Matching a prescribed transverse speed of sound within crystals of space group I-4 that contain sulfur

This section identifies which of 10 crystals of space group I-4 that contain sulfur has a transverse speed of sound of 1.951 km/s, within 0.040 km/s. The transverse speed of sound is calculated for one candidate at a time with PBEsol in the unnamed plane-wave code.

The table below lists the mean nearest-neighbour distance of each candidate, taken from earlier calculations.

| candidate | mean nearest-neighbour distance (Å) |
|---|---|
| AlAg2BS4 | 2.1176 |
| GaAg2BS4 | 2.1201 |
| InAg2BS4 | 2.1461 |
| ScNbS4 | 2.3004 |
| NaCdAgSiS4 | 2.3043 |
| Li2BeSnS4 | 2.2214 |
| GaAuSnS4 | 2.3391 |
| NbInS4 | 2.3119 |
| LiAgB2S4 | 2.0650 |
| TiZnCuAgS4 | 2.2989 |

Earlier calculations on crystals of space group I-4 that contain sulfur indicate that mean nearest-neighbour distance and transverse speed of sound mostly move in opposite directions: a larger mean nearest-neighbour distance usually accompanies a lower transverse speed of sound. The candidates are chosen accordingly. The initial calculation, for GaAg2BS4, yields 2.193 km/s. A result above the target calls for a crystal with a larger mean nearest-neighbour distance. The next candidate, InAg2BS4 (2.1461 Å), gives 1.998 km/s. This is too high, so a crystal with a larger mean nearest-neighbour distance is taken next: Li2BeSnS4, whose mean nearest-neighbour distance is 2.2214 Å. It gives 2.743 km/s. With Li2BeSnS4, the result moves away from the target, which shows that the mean nearest-neighbour distance is not all that counts. The search is continued. Since the result is too high, NbInS4 is chosen next for its larger mean nearest-neighbour distance (2.3119 Å). Its calculation yields 1.640 km/s. The last two results, taken on a straight line, point to a mean nearest-neighbour distance of about 2.2864 Å. The closest remaining crystal, TiZnCuAgS4 with 2.2989 Å, gives 1.928 km/s. This crystal is therefore the one sought, and the search ends.